Target: a band gap of 1.057 eV for CdS (wurtzite), within 0.006 eV. The setting varied is strain along [0001] under uniaxial stress, and each run uses PBEsol in Quantum ESPRESSO 7.5. Runs can be performed only at 0, +1, +2 and +3 %.

The search starts at 0 %, which gives 1.094 eV. Too high at the first, end-of-range setting. That leaves settings on one side only. The next, +1 %, gives 1.060 eV. That meets the target of 1.057 eV within the tolerance, and the search stops after two runs.